### Target density of InCuSe2 (P-4m2) and the corresponding biaxial strain in the (001) plane

This memo sets out a search for the biaxial strain in the (001) plane giving InCuSe2 (P-4m2) a density of 5.768 g/cm³ within 0.007 g/cm³, using PBEsol calculations in VASP 6.6.1. The settings that can be calculated are -2, -1, 0, +1 and +2 %. Values in between cannot be run.

The initial run was made at 0 % and gave 5.784 g/cm³. The value so far is too high. Since stretching a crystal usually lowers its density, the next setting is +1 %, on the side this indicates. It gives 5.748 g/cm³. The bracketing settings 0 % and +1 % are neighbours, and neither brings the result within tolerance of the target, which is 5.768 g/cm³. Of the two, 0 % is closer, at 5.784 g/cm³. A linear fit between them meets the target at approximately +0.4 %.